### Candidates among crystals of space group I4mm with a prescribed band gap

Which of 9 crystals of space group I4mm has a band gap of 0.863 eV, within 0.100 eV? The band gap is calculated for one candidate at a time, with r2SCAN in VASP.

Values of the formation energy from earlier calculations are given below for all candidates.

\begin{tabular}{lr}
\hline
candidate & formation energy (eV/atom) \\
\hline
ZrHfTiN3 & -1.96 \\
Sr3HfSnO7 & -3.11 \\
Sr2Ca2BiSbO & -1.84 \\
Cs2NiBrCl5 & -1.40 \\
KNaNiF4 & -2.68 \\
BaMg3Nb2Al2O12 & -2.90 \\
CeCdCuO4 & -2.04 \\
Zr3HfSi4Se4 & -1.18 \\
TiSnPb2O6 & -2.08 \\
\hline
\end{tabular}

A trend known from earlier results for crystals of space group I4mm was used: a higher formation energy mostly goes with a smaller band gap.

The calculation for the first candidate, Sr3HfSnO7, yields 3.772 eV. The last value lies above the target. Moving to a higher formation energy, Sr2Ca2BiSbO (-1.84 eV/atom) is calculated, and 1.151 eV is obtained. Since the value is too high, a candidate with a higher formation energy is chosen. Cs2NiBrCl5 (-1.40 eV/atom) gives 0.670 eV. The search is concluded without a match. From the results obtained and the rule used to guide the search, the wanted crystal is expected to have a formation energy between -1.84 eV/atom and -1.40 eV/atom, but none of the untried candidates falls within this interval. The closest value found was that of Cs2NiBrCl5, 0.670 eV.